We want to find the thickness of a film with (110) faces at which Cs2PtBr6 (Fm-3m) has an electron affinity of 5.068 eV, with a tolerance of 0.020 eV. To do this, we run r2SCAN calculations in VASP 6.6.1 at several settings. Keep in mind that the search is limited to the settings 3.9, 7.8, 11.7 and 15.6 Å, because runs can only be carried out at these.

Our first calculation is at 7.8 Å. The result is 4.780 eV.

The value is too low so far. Since one result says nothing about the direction, we try a second setting, 11.7 Å, and obtain 5.033 eV.

That was a step the right way, yet too small. The next run is further on, at 15.6 Å, and it yields 5.081 eV.

That is close enough to the target of 5.068 eV, and no further runs were needed. In total the search took three runs.